We searched for the biaxial strain in the (0001) plane at which PbSb2Te4 (R-3m) had a band gap of 0.93 eV, allowing a deviation of 0.01 eV. All runs used PBEsol0 in PySCF 2.15.1. The structures used here came from an earlier relaxation with r2SCAN+rVV10. We restricted ourselves to 0, +1.5, +3 and +4.5 %, because no calculations could be carried out at any other setting.

We began with a run at 0 %, which gave 1.03 eV. We had started at one end of the range, and the result there was already too high. Because no setting lay further out on that side, the search could only continue in the other direction. The next run used +3 % and returned 0.83 eV. From the last two points, a straight line gave about +1.5 % for the target. The nearest available setting was +1.5 %. It gave 0.93 eV. Since this was close enough to the target of 0.93 eV, no further runs were needed.